### Picking a crystal by volume per atom among crystals of space group Pmm2

In this exercise, the volume per atom of 12 crystals of space group Pmm2 is calculated one at a time with PBEsol in the unnamed plane-wave code until one comes within 0.3 Å³ of 17.0 Å³.

For every candidate, the mean atomic mass is already available:

```
candidate,mean atomic mass (u)
InAu3,176.4
AlCuRh2,74.1
HfNb3Se5O3,75.0
NbMoN2,54.2
Zn3CdAg3Sn,93.9
Ti2NbWSi4,60.6
Ba2SrHf3O9,69.4
Ca2TiSnO6,34.3
LaTaPb2O6,83.0
Fe3CoNi4Pd4,73.9
Ni6PtRu,81.0
ZrHf2NbSi4,81.7
```

Among crystals of space group Pmm2, earlier results show that a higher mean atomic mass mostly goes with a larger volume per atom. We use this to choose the next candidate.

We start with NbMoN2. Its volume per atom comes out as 10.3 Å³. The result is too low, so the search moves to a higher mean atomic mass. For Zn3CdAg3Sn, with 93.9 u, the value is 17.8 Å³. A straight line through the last two results puts the target at a mean atomic mass of about 89.7 u. Among the candidates left, LaTaPb2O6 comes nearest (83.0 u), and it gives 17.1 Å³. This crystal matches the target of 17.0 Å³ within the tolerance, so it is the one we were looking for.